The task is to find, among 10 crystals that contain zinc, one whose minimum direct gap is 1.833 eV, within 0.060 eV. Candidates are calculated one after another with sX-LDA in VASP. The geometries were taken from an earlier relaxation with r2SCAN. For each candidate, the mean atomic mass is known in advance:

| candidate | mean atomic mass (u) |
|---|---|
| Zn5Se4S (R3m) | 67.48 |
| LaZnPO (R-3m) | 62.82 |
| Zn3CdTe4 (Pmm2) | 102.37 |
| Zn3TeSeS (Imm2) | 72.46 |
| Zn3CdO4 (Pmm2) | 46.57 |
| Zn3CdS4 (Pmm2) | 54.60 |
| ZnSiO3 (R3m) | 28.29 |
| Zn2Cd2Te3Se (P3m1) | 102.17 |
| Zn3CdSe4 (Pmm2) | 78.05 |
| ZnS (rock salt) | 48.72 |

Among crystals that contain zinc, a higher mean atomic mass has mostly gone with a smaller minimum direct gap in earlier results, and this guides which candidate we try.

1. The calculation for Zn3CdTe4, our first candidate, gives a minimum direct gap of 1.701 eV.
2. That's too low, so next is a crystal with a lower mean atomic mass: Zn3CdSe4, at 78.05 u. It gives 1.891 eV.

This is the crystal we were looking for, so the search ends here.